Finding the biaxial strain in the (001) plane that gives LaB6 (Pm-3m) a desired electron mean free path at 300 K

Suppose we need the electron mean free path at 300 K of LaB6 (Pm-3m) to be 28.88 nm, within 0.20 nm. Calculations with PBEsol in the unnamed code tell us which biaxial strain in the (001) plane achieves this. Calculations are available only at the following settings: -2.4, -1.6, -0.8 and 0 %.

Starting at 0 %, the result is 24.28 nm. The opening run was placed at the edge of the range of settings. Its result fell short of the target, which leaves only the settings on one side to explore. Moving to −1.6 % gives 27.28 nm. Following a straight line through the previous two results leads to about −2.45 %, so the next run is at −2.4 %. It gives 28.88 nm. Since this agrees with 28.88 nm within the tolerance, the search is complete after three runs.